**Searching crystals that contain niobium for a target longitudinal speed of sound**

Which of 11 crystals that contain niobium had a longitudinal speed of sound of 5.765 km/s, within 0.100 km/s? To find out, we calculated the longitudinal speed of sound of one candidate at a time, using PBEsol in the unnamed code. The volume per atom of each candidate was already known from earlier calculations. We listed these values in the table below.

```
candidate    structure  volume per atom (Å³)
NbGe2           P6_222                15.872
HfTaNbN3          I4mm                10.824
TaNbAl10Pt4       Cmmm                15.129
RbLiTaNbO6         R3m                12.818
Nb5C2N3          P-6m2                10.888
NbPt3         P6_3/mmc                15.391
Nb4Ru2CN         P-3m1                13.463
ZrNb2VN4          P3m1                10.239
Zr2TaNbN4        P-6m2                11.039
TaNbRuC          P-6m2                13.528
TaNbN           P4/nmm                12.853
```

Our choice was guided by earlier results for crystals that contain niobium. In those, a larger volume per atom had mostly come with a lower longitudinal speed of sound. As the first candidate we took NbPt3. The result was 4.833 km/s. We were below the target. Following the rule of thumb, we tried Nb4Ru2CN, whose volume per atom of 13.463 Å³ is smaller. The result was 6.421 km/s. The result was above the target. We therefore picked TaNbAl10Pt4, with a larger volume per atom of 15.129 Å³, and got 5.100 km/s. The result was below the target. We therefore picked TaNbRuC, with a smaller volume per atom of 13.528 Å³, and got 5.802 km/s. With 5.802 km/s, TaNbRuC reached the target, so we stopped after four runs.